Screening of crystals of space group P-43m for a prescribed minimum direct gap

From 13 crystals of space group P-43m, a crystal with a minimum direct gap of 4.66 eV, within 0.10 eV, is to be found. Candidates are calculated singly with rSCAN in GPAW 26.7.0.

For each candidate, the volume per atom from previous calculations is shown in the table below.

| candidate | volume per atom (Å³) |
|---|---|
| Ga4As3P | 22.3 |
| Ga3AlN4 | 11.4 |
| Si3Ge5 | 21.7 |
| Al4As3P | 22.3 |
| NaLi7O4 | 8.9 |
| Si3C5 | 9.2 |
| KLi7O4 | 10.1 |
| TaCu3Te4 | 26.5 |
| TaCu3S4 | 20.8 |
| NbCu3Se4 | 22.7 |
| Ga3InN4 | 12.5 |
| NbCu3Te4 | 26.5 |
| Li7AgO4 | 9.4 |

The choice is guided by a trend seen in earlier results for crystals of space group P-43m: as the volume per atom rises, the minimum direct gap mostly falls.

First, Ga4As3P is calculated. Its minimum direct gap is 1.22 eV. Too low. A smaller volume per atom is chosen next, that of NaLi7O4 (8.9 Å³), which yields 5.18 eV. A linear estimate from the last two results places the target near a volume per atom of 10.7 Å³. The closest remaining candidate, KLi7O4 at 10.1 Å³, yields 4.72 eV. The crystal sought is thus identified after three runs.